We ask at which biaxial strain in its plane the band gap of Mo3Se5S (single layer) reaches 1.43 eV, within 0.01 eV. We answer this with PBE calculations in PySCF. Calculations are available only at -0.75, 0, +0.75 and +1.5 %.

The initial setting is 0 %. It yields 1.50 eV. The result lies above the target. A second run at +1.5 % is needed to find the direction. It yields 1.36 eV. A linear estimate from the last two runs points to about +0.75 %. We run the closest available setting, +0.75 %. This yields 1.43 eV. The search is complete after three runs, as this result lies within the tolerance.